# Finding the strain along [001] under uniaxial stress that gives Nb3Co3Ru5Mo (Pmm2) the wanted volume per atom

I looked for the strain along [001] under uniaxial stress that brings the volume per atom of Nb3Co3Ru5Mo (Pmm2) to 13.486 Å³, within 0.005 Å³, using LDA in SIESTA 5.4.2. We can only run at -1, 0, +1 and +2 %, which means the closest match among those is the best we can report.

Starting at +1 %, the result is 13.452 Å³. As the value is too low and stretching a crystal usually gives it more volume, the search shifts to +2 %. That run gave 13.487 Å³. Good enough, as it's inside the tolerance, and the search ends there. For exactly 13.486 Å³, interpolation between runs gives a setting of about +1.97 %.